Calculations with CHGNet 0.3.0 in the chgnet package are used to find, among 12 crystals that contain nickel, one whose density is 6.48 g/cm³ within 0.20 g/cm³. Candidates are taken one at a time.

The mean atomic mass of each candidate is already known and is listed below.

```
candidate          mean atomic mass (u)
ErNi2Si2 (I4/mmm)                 68.16
LaNi4Cu (P-6m2)                   72.87
CoNiIrSi6 (Imm2)                  53.15
Ni2Cu5 (C2/m)                     62.16
MnNi (P4/mmm)                     56.82
In2Ni3Bi2 (C2/m)                 117.67
BaNi3O4 (Cmmm)                    47.18
Sc2NiSnO6 (P-6m2)                 36.33
CrNiAs (P-62m)                    61.87
CoNiPt (P3m1)                    104.24
LaNi2Si (R-3m)                    71.10
Fe2Co3Ni3 (Pmmm)                  58.07
```

The choice is guided by earlier results for crystals that contain nickel: within that group, those with a higher mean atomic mass mostly show a higher density.

1. The first calculation, for Fe2Co3Ni3, yields 8.80 g/cm³.
2. Too high, so the search moves to a lower mean atomic mass. Sc2NiSnO6, at 36.33 u, yields 4.88 g/cm³.
3. On a straight line through the two latest results, the target corresponds to a mean atomic mass of about 45.20 u. Among the remaining candidates BaNi3O4 is nearest, with 47.18 u. Its value is 5.18 g/cm³.
4. The value is too low. A crystal with a higher mean atomic mass is taken next, MnNi (56.82 u), and gives 7.61 g/cm³.
5. The last two results, taken on a straight line, point to a mean atomic mass of about 52.34 u. Of those still untried, CoNiIrSi6 (53.15 u) lies closest, and it gives 6.44 g/cm³.

The crystal sought has therefore been found, after five runs.